Band gap across films that contain oxygen: progress toward a match

Our aim was to identify, among 14 films that contain oxygen, a crystal with a band gap of 3.971 eV to within 0.200 eV. Each candidate's band gap was calculated in turn with r2SCAN in VASP.

Earlier calculations have already given the mean nearest-neighbour distance for every candidate, and these values are collected in the following table.

```
candidate         crystal structure    film  mean nearest-neighbour distance (Å)
CdSeO4(100)                  Pmn2_1   9.9 Å                               1.7516
Hf2N2O(101)                  I4/mmm  11.2 Å                               2.0004
ScAl2GaO6(10-10)              P-3m1   8.2 Å                               1.8573
Nb2O5(010)                     Pmmn  19.5 Å                               1.8593
TiO2(10-11)                  P6_222   7.8 Å                               1.8117
SrGeTeO6(11-20)                P312   5.1 Å                               1.8778
NaReO4(101)                  I4_1/a   9.8 Å                               1.8488
Li2SO4(001)                  P2_1/c   7.9 Å                               1.5906
RuWO4(100)                     Cmmm  13.5 Å                               1.9190
KLaNb2O6(100)                 I-42m   8.5 Å                               2.0790
BaO(001)                  rock salt   8.2 Å                               2.6898
MgO(001)                  rock salt  10.4 Å                               2.0909
Cs2O(11-20)                    R-3m  12.4 Å                               2.7234
LiInO2(110)                I4_1/amd   6.1 Å                               1.9377
```

For films that contain oxygen, previous results indicate that the band gap tends to be smaller where the mean nearest-neighbour distance is larger, and the choice of the next candidate followed this trend.

We began with Li2SO4(001) and obtained a band gap of 6.594 eV. With the value above the target, we moved to KLaNb2O6(100), whose mean nearest-neighbour distance of 2.0790 Å is larger, and found 0.000 eV. Drawing a straight line through the two most recent results points to a mean nearest-neighbour distance of roughly 1.7849 Å. Among the candidates left, TiO2(10-11) lies closest, at 1.8117 Å, and its calculation returned 3.841 eV. This is the crystal that was sought, so the search ended here after three runs.